Ca2ZrTiO6 (P4/mmm): setting the lattice parameter a with the pressure

At what pressure does the lattice parameter a of Ca2ZrTiO6 (P4/mmm) come to 5.605 Å, within 0.004 Å? Calculations with r2SCAN in VASP answer this. The available settings are limited to 0, 2, 4 and 8 GPa.

Starting at 8 GPa, the result is 5.550 Å.

Our current value is too low, and pressure usually shortens the lattice parameters. The search therefore moves to 2 GPa, which gives 5.605 Å. This is close enough to the target, and no further runs are needed.